# Selecting from crystals of space group Imm2 by effective hole mass

This search aimed to find, among 11 crystals of space group Imm2, one whose effective hole mass came within 0.010 mₑ of 0.135 mₑ. Each candidate was calculated in turn with GLLB-SC using GPAW 26.7.0. Prior to these calculations, PBEsol had been used to relax the crystal structures.

The minimum direct gap of each candidate was already known from earlier calculations and is listed below.

| candidate | minimum direct gap (eV) |
|---|---|
| Al2InSb3 | 1.73 |
| Al2InAs3 | 2.10 |
| YScGaN3 | 3.20 |
| Al2GaAs3 | 2.56 |
| Ga3SbAsP | 0.74 |
| ZnCdHgTe3 | 0.78 |
| AlIn2AsP2 | 2.06 |
| Si3GeSn2 | 0.45 |
| Ga5SbAs4 | 0.35 |
| ZnCd4Se2S3 | 1.78 |
| Si7Sn3 | 0.76 |

The choice was guided by earlier results for crystals of space group Imm2, in which a larger minimum direct gap mostly went with a larger effective hole mass.

1. The calculation for Si7Sn3, the first candidate, gave 0.178 mₑ.
2. To bring the value down, the search moved to a smaller minimum direct gap: Si3GeSn2, with 0.45 eV, gave 0.132 mₑ.

It was thus the crystal the search had aimed at, and no further candidates were examined.